We require the biaxial strain in the (001) plane that brings the maximum zone-centre phonon frequency without LO shift of ZnAu (CsCl type) to 179 cm⁻¹ (tolerance 1 cm⁻¹). Runs were made with SIESTA at the AM05 level. The settings that can be calculated are -2, -1, 0, +1 and +2 %. Values in between cannot be run.

At 0 % the result is 176 cm⁻¹.
That is too low. To establish the direction, a second run at −1 % was made, giving 179 cm⁻¹.
That is close enough to the target, and the search stops at this point.